### A numerical search through crystals of space group P6_3 for a wanted minimum direct gap

I want to find, among 9 crystals of space group P6_3, one with a minimum direct gap of 2.12 eV, within 0.20 eV. I compute the candidates one after another with PBEsol in GPAW 26.7.0.

Known beforehand is the mean atomic mass of each candidate, as listed here:

| candidate | mean atomic mass (u) |
|---|---|
| SbI3 | 125.62 |
| SiCO4 | 17.35 |
| La3AgSiS7 | 64.76 |
| SbCl3 | 57.03 |
| KNaBeF4 | 21.01 |
| LuH3O3 | 32.28 |
| SbBr3 | 90.37 |
| SiGeO4 | 27.45 |
| HfTiO4 | 48.39 |

For crystals of space group P6_3, earlier results show the mean atomic mass and the minimum direct gap mostly moving in opposite directions: a higher mean atomic mass, a smaller minimum direct gap. I choose the candidates with this in mind. The first candidate is HfTiO4, which gives 4.06 eV. The value is above the target. I move to SbBr3, whose mean atomic mass is higher (90.37 u), and obtain 2.23 eV. The result is close enough to 2.12 eV, so this crystal is my answer.